The question here is at which strain along [001] under uniaxial stress the uniaxial stress of V2ZnO6 (C2/m) reaches 0.9 GPa, within 0.2 GPa, and we answer it with r2SCAN calculations in VASP. We're limited here, because the only settings available for a run are -2, -1, +1 and +2 %.

Beginning at +2 %, the result is 1.4 GPa.

The value so far is too high, and since more stretching needs more tensile stress, the next setting to try is −1 %, which gives −1.2 GPa.

From the last two runs, a straight line suggests about +1.4 %. So +1 % is next, being the nearest we have, and it comes out at 0.8 GPa.

That result is within the tolerance, and the search ends.